# Locating the strain along [010] under uniaxial stress that sets the volume per atom of CoCuAg2 (Ama2)

Calculations with PBEsol in VASP 6.6.1 were used to find the strain along [010] under uniaxial stress at which CoCuAg2 (Ama2) has a volume per atom of 13.902 Å³, within 0.008 Å³. No setting other than -2, -1, 0, +1 and +2 % is accessible to the calculations.

At 0 %, the first calculation gave 13.940 Å³.

So far the result is too high. It is known that stretching a crystal usually gives it more volume. The search therefore moves to -1 %. There the value is 13.903 Å³.

The target of 13.902 Å³ was met at -1 %, with 13.903 Å³, after two runs.